## How biaxial strain in the (001) plane controls the volume per atom of GaB2PN2 (I-4m2)

We look for the biaxial strain in the (001) plane that gives GaB2PN2 (I-4m2) a volume per atom of 9.6 Å³, to within 0.1 Å³. Each run is an r2SCAN calculation in VASP. Only a limited set of settings is available. It consists of 0, +1.2, +2.4 and +3.6 %.

The first run, at +1.2 %, gives 9.8 Å³. Our value is too high. Because stretching a crystal usually gives it more volume, the search moves toward 0 %. That run gives 9.6 Å³. The result matches 9.6 Å³ within the tolerance. We stop here.